At which shear strain between [0001] and [11-20] does the mean nearest-neighbour distance of ScInBi2O6 (R3) come to 2.154 Å, within 0.001 Å? This is answered by SevenNet-l3i5 calculations carried out in SevenNet. The settings available for runs are limited to 0, +2.25, +4.5 and +6.75 %.

The first run, at 0 %, gives 2.158 Å. A result above the target was obtained at the very first setting, which lay at one end of the range. Only one direction was therefore left open, and +2.25 % was run next, giving 2.154 Å. This result lies within the tolerance of the target value, so no further runs were made.